Goal: among 13 crystals of space group I-4, find one whose transverse speed of sound is 2.7 km/s within 0.1 km/s. Method: PET-OMat-S calculations in UPET 0.3.1, one candidate after another. Earlier calculations give the mean nearest-neighbour distance of each candidate, as listed below.

| candidate | mean nearest-neighbour distance (Å) |
|---|---|
| Si9Pb | 2.3956 |
| MgCdSn2P4 | 2.5525 |
| ZrSi4GeN8 | 1.7770 |
| GaCuHg2Te4 | 2.6777 |
| InAg2BSe4 | 2.3113 |
| WMoPb2O8 | 1.9471 |
| AlInAg2Te4 | 2.7235 |
| YScV2O8 | 1.8469 |
| Si5PbN8 | 1.7698 |
| SiGeS4 | 2.1652 |
| Cd4HgTe5 | 2.8711 |
| TlFeAg2S4 | 2.3734 |
| Si4PbC5 | 1.9322 |

For crystals of space group I-4, earlier results give a useful rule: when the mean nearest-neighbour distance is larger, the transverse speed of sound is mostly lower. The choice below follows this rule.

We start with Cd4HgTe5, which gives 1.5 km/s.

To raise the result, we choose a smaller mean nearest-neighbour distance. The candidate MgCdSn2P4 (2.5525 Å) gives 2.7 km/s.

This crystal meets the target of 2.7 km/s within the tolerance. The search ends here, after two runs.